At which biaxial strain in the (010) plane does the volume per atom of SnSiO4 (P2_1) reach 14.375 Å³, to within 0.030 Å³? We answer this with SevenNet-l3i5+D3(BJ) calculations in SevenNet 0.13.0. Keep in mind that runs can be done only at -0.5, 0, +0.5 and +1 %.

The search begins with a run at 0 %, which gives 14.308 Å³.
Our value is too low. It is known that stretching a crystal usually gives it more volume. Following that, we try +0.5 % and obtain 14.437 Å³.
The search stops without a setting that hits 14.375 Å³ within the tolerance. The results for the neighbouring settings 0 % and +0.5 % bracket the target, and +0.5 % is the closer of the two, at 14.437 Å³. A linear estimate places the target at roughly +0.26 %.